### Finding a crystal with a set mean nearest-neighbour distance among crystals that contain titanium

To find which of 12 crystals that contain titanium reaches a mean nearest-neighbour distance of 1.924 Å within 0.020 Å, we ran PBEsol calculations in GPAW 26.7.0, one candidate at a time.

For each candidate, the mean atomic mass was known beforehand:

| candidate | mean atomic mass (u) |
|---|---|
| ZrTiO4 (Pc) | 33.85 |
| Ti3Nb3Si2C4 (P3m1) | 43.88 |
| Ti2GaC (P6_3/mmc) | 44.37 |
| MgTiO3 (Cm) | 24.03 |
| TiAl5AgW2 (Fmm2) | 73.15 |
| Ti4Ta2CrAlC4 (P-3m1) | 56.70 |
| Ti2TaMoC4 (R3m) | 52.58 |
| Ba2HfTiO6 (P4/mmm) | 59.70 |
| Ti2MnSnO6 (R3) | 36.54 |
| CaTiSnPbO6 (F-43m) | 50.98 |
| Ti2VFe3 (P-3m1) | 52.37 |
| Ti4PdPt3Si3Sn (R3m) | 90.51 |

Among crystals that contain titanium, a higher mean atomic mass had mostly gone with a larger mean nearest-neighbour distance in earlier results, and we chose candidates accordingly.

The first candidate was Ti3Nb3Si2C4, and its mean nearest-neighbour distance came out as 2.229 Å. Too high. The next candidate, MgTiO3, had a lower mean atomic mass of 24.03 u and came out at 1.940 Å. This was the crystal we were looking for, so the search ended after two runs.